## Setting the volume per atom of ZrRu (CsCl type) by varying the pressure

The question is this. At which pressure does the volume per atom of ZrRu (CsCl type) reach 17.283 Å³, within 0.050 Å³? Calculations with PBE in GPAW will answer it. Runs are possible at 0, 3, 6 and 12 GPa, and at no other setting.

The first run, at 6 GPa, gives 16.881 Å³. The current value is too low. We recall that pressure lowers the volume per atom. This points to 0 GPa as the next setting, and the calculation gives 17.406 Å³. Between 0 GPa and 6 GPa the value must pass the target. The setting 3 GPa lies in that interval. It gives 17.133 Å³. The target of 17.283 Å³ falls between the results of 0 GPa and 3 GPa, which are adjacent settings. Both miss the tolerance. We therefore report 0 GPa as the closest, with 17.406 Å³. A linear estimate gives about 1.4 GPa for the target.